The biaxial strain in the (0001) plane at which SnPbAs2 (R3m) has a mean nearest-neighbour distance of 2.674 Å (tolerance 0.001 Å) is determined from a series of SevenNet-l3i5+D3(BJ) calculations with SevenNet. Calculations are available only at -1.6, -0.8, 0, +0.8 and +1.6 %.

The first run, at 0 %, gives 2.671 Å. The result is too low. The next setting, +1.6 %, was taken on the side indicated by the fact that stretching a crystal usually moves its atoms apart. It gave 2.678 Å. A straight line through the last two runs reaches the target at about +0.69 %. The nearest available setting is +0.8 %, which gives 2.674 Å. The deviation from the target 2.674 Å is within the tolerance, so the search stops here.